Finding the pressure that gives Ga2Au (antifluorite) a set lattice parameter a

Target: a lattice parameter a of 6.0633 Å for Ga2Au (antifluorite), within 0.0090 Å. Calculations with WC in GPAW search over pressure. Runs can be made at 0, 2.5, 5 and 10 GPa and at no other settings.

The search starts at 0 GPa and gets 6.1113 Å. The value so far is too high. Since pressure usually shortens the lattice parameters, the next run uses 2.5 GPa, which gives 6.0591 Å. That meets the target of 6.0633 Å within tolerance. The search stops here, after two runs. Interpolation between the runs gives about 2.30 GPa for exactly 6.0633 Å.